**Finding the pressure that gives SrZn2P2 (P-3m1) a target basal-plane lattice thermal conductivity at 300 K**

Calculations with PET-MAD-S 1.6 in UPET 0.3.1 are used to find out at which pressure the basal-plane lattice thermal conductivity at 300 K of SrZn2P2 (P-3m1) equals 16.7 W/(m K), to within 0.5 W/(m K). Runs are available only at the following settings: 0, 3, 6 and 12 GPa.

The search starts at 0 GPa, where the result is 9.9 W/(m K).
With the first run at the edge of the available settings already too low, the search can only continue in one direction. It proceeds to 3 GPa, where the result is 13.6 W/(m K).
A linear estimate from the last two results places the target near 5.5 GPa. The next run is therefore at 6 GPa, the closest setting available, and it gives 16.5 W/(m K).
The search is complete after three runs, because this value is within the tolerance.